An effective hole mass of 1.42 mₑ, to within 0.10 mₑ, is sought among 15 crystals of three elements. Each candidate in turn is calculated with r2SCAN in VASP.

The following table lists the minimum direct gap of the candidates, drawn from calculations carried out earlier.

| candidate | structure | minimum direct gap (eV) |
|---|---|---|
| AlIn3Sb4 | Pm | 0.4 |
| Al5GaN6 | P31m | 4.4 |
| RbBSe3 | P2_1/c | 2.0 |
| Si3Ge3N8 | Imm2 | 2.7 |
| SiSn3O8 | R-3 | 2.1 |
| CsICl2 | R-3m | 2.8 |
| In3BiS6 | P2_1/m | 2.0 |
| ZnBe2F6 | C222 | 6.7 |
| CdPbSe2 | P-4m2 | 1.4 |
| Zr3HfS8 | P-4m2 | 1.2 |
| Ga3InP4 | P-4m2 | 1.8 |
| ScIn5N6 | P-4m2 | 0.5 |
| Li5SbO5 | C2/m | 4.2 |
| KAuSe | Cmcm | 2.5 |
| SrClF | P4/nmm | 6.5 |

Earlier results for crystals of three elements show that those with a larger minimum direct gap mostly have a larger effective hole mass. This trend, which holds for crystals of three elements, guides the choice of candidates. The first candidate is CdPbSe2, with an effective hole mass of 0.67 mₑ. This is too low, so the next candidate has a larger minimum direct gap: Si3Ge3N8, with 2.7 eV. It gives 0.76 mₑ. That falls short, so the next candidate is Li5SbO5, with a larger minimum direct gap of 4.2 eV. The calculation gives 1.37 mₑ. The crystal sought has therefore been found, after three runs.